### Tuning the band gap of CdTe (zinc blende) through the shear strain between [001] and [110]

This page records a search for the shear strain between [001] and [110] that gives CdTe (zinc blende) a band gap of 0.83 eV, within 0.01 eV. All runs were made with r2SCAN+SOC in VASP. The crystal structures had been relaxed with HSE06 before these calculations. Runs may be carried out at 0, +1.5, +3 and +4.5 %, and at no other settings.

At 0 %, a value of 0.89 eV is found in the first run. Too high a value was returned by the first run, made at an extreme setting. This left settings on a single side, of which +1.5 % was taken next. It gave 0.86 eV. The last two runs are joined by a straight line, which meets the target at about +3.0 %. The nearest setting, +3 %, gives 0.83 eV. The result lies close enough to the target, and no further runs are needed. In total, three runs were made.